Searching crystals of three elements for a target density

The goal is to find, among 11 crystals of three elements, one with a density of 4.15 g/cm³ ± 0.20 g/cm³. Each candidate is calculated with r2SCAN in the unnamed code. The table below lists the known mean atomic mass for every candidate.

| candidate | structure | mean atomic mass (u) |
|---|---|---|
| HfTiO4 | P-3m1 | 48 |
| Lu3MgO | Pm-3m | 113 |
| In2BiSb | P-4m2 | 140 |
| ZrVSi2 | Pmmm | 50 |
| HfSnS4 | I-4 | 71 |
| Ta2Nb3P5 | R-3m | 80 |
| YClO | P4/nmm | 47 |
| Si4GeC | P-1 | 33 |
| Si4SnC3 | P3m1 | 33 |
| ZrSn3O8 | P2 | 48 |
| Au2PdPt | P-6m2 | 174 |

In earlier results for crystals of three elements, the density is mostly higher where the mean atomic mass is higher. The search relies on this within these crystals.

First, ZrSn3O8 is calculated, giving a density of 6.61 g/cm³.

Since the value is too high, we choose Si4SnC3, whose mean atomic mass is lower at 33 u. The result is 4.14 g/cm³.

The search therefore ends here, with this crystal as the one sought.